Target: a surface energy of 1.9 J/m², within 0.1 J/m². Candidates: 13 films with (11-20) faces. Each is calculated in turn with PBE, using VASP. Known mean nearest-neighbour distances of the candidates, from earlier calculations:

| candidate | crystal structure | film | mean nearest-neighbour distance (Å) |
|---|---|---|---|
| MgZn3SeS3(11-20) | R3m | 5.9 Å | 2.331 |
| HfNbN2(11-20) | P-6m2 | 9.1 Å | 2.145 |
| Ge4SnTe4S(11-20) | R3m | 6.3 Å | 2.654 |
| CdHg(11-20) | R-3m | 10.6 Å | 3.040 |
| NiCu(11-20) | R-3m | 8.8 Å | 2.448 |
| AlGaBiSb(11-20) | R3m | 6.7 Å | 2.719 |
| Sb(11-20) | R-3m | 8.8 Å | 2.892 |
| Be(11-20) | hcp | 10.2 Å | 2.168 |
| InAgSn(11-20) | P3m1 | 6.8 Å | 2.873 |
| LiBiO3(11-20) | R-3c | 8.2 Å | 1.975 |
| TiSiC2(11-20) | P3m1 | 6.5 Å | 1.873 |
| Al4InSb5(11-20) | R3m | 8.9 Å | 2.702 |
| CrAuS2(11-20) | R-3m | 5.3 Å | 2.309 |

In earlier results for films with (11-20) faces, mean nearest-neighbour distances and surface energies mostly move in opposite directions. A larger mean nearest-neighbour distance thus suggests a lower surface energy.

The search starts with Ge4SnTe4S(11-20), which gives 0.3 J/m².

The result is below the target. A smaller mean nearest-neighbour distance is needed, so TiSiC2(11-20) (1.873 Å) comes next and gives 1.9 J/m².

That is the crystal we were looking for, found after two runs.